At what share of K replaced by Tl would the lattice parameter a of KCl (rock salt) reach 6.5226 Å, within 0.0060 Å? Calculations with SevenNet-l3i5 in SevenNet 0.13.0 were used to find out. Only a fixed set of settings was available for the simulations: 0, 25, 50 and 100 %.

At 0 %, the starting point, the result was 6.3888 Å. The first run had used the setting at one end of the range, and its value came out too low. That left only settings on one side, so the next run used 50 %, which gave 6.4795 Å. The change was in the right direction but too small, so 100 % was tried next and gave 6.5186 Å. With that, the target of 6.5226 Å was met, and the search stopped.